We search 12 crystals of space group I4_1/amd for a density of 4.963 g/cm³, within 0.100 g/cm³. The calculations use PET-OMat-S in UPET. One candidate is done at a time.

The table gives the mean atomic mass, known for all candidates.

\begin{tabular}{lr}
\hline
candidate & mean atomic mass (u) \\
\hline
MnFeO2 & 36 \\
VPbO4 & 54 \\
YAlN2 & 36 \\
LiGaO2 & 27 \\
GeO2 & 35 \\
NbW & 138 \\
CaCrO4 & 26 \\
HfO2 & 70 \\
BiVO4 & 54 \\
Cr2P & 45 \\
ZrSiO4 & 31 \\
ScCu2 & 57 \\
\hline
\end{tabular}

Earlier data on crystals of space group I4_1/amd help here. Those with a higher mean atomic mass tend to have a higher density. So the mean atomic mass points to the next candidate.

1. First candidate: VPbO4, giving 6.053 g/cm³.
2. The last result is too high. So a crystal with a lower mean atomic mass is next: MnFeO2, with 36 u. It gives 5.334 g/cm³.
3. By a linear estimate the target lies at a mean atomic mass near 27 u. Among those left, LiGaO2 is closest (27 u). Its result: 4.986 g/cm³.

That is close enough to 4.963 g/cm³. This crystal is the answer.